At which pressure does the volume per atom of Mg3ZnCd4Te8 (I-4m2) come to 33.2 Å³, within 0.1 Å³? We determine this with MACE-MPA-0+D3(BJ) in MACE. Only the settings 0, 0.5, 1 and 1.5 GPa are open to calculation.

The search begins at 0 GPa, where the result is 33.5 Å³.

The current result is too high. It is known that pressure lowers the volume per atom. The search accordingly steps to 0.5 GPa, where the value becomes 33.2 Å³.

This lies within the tolerance of the target, so the search ends.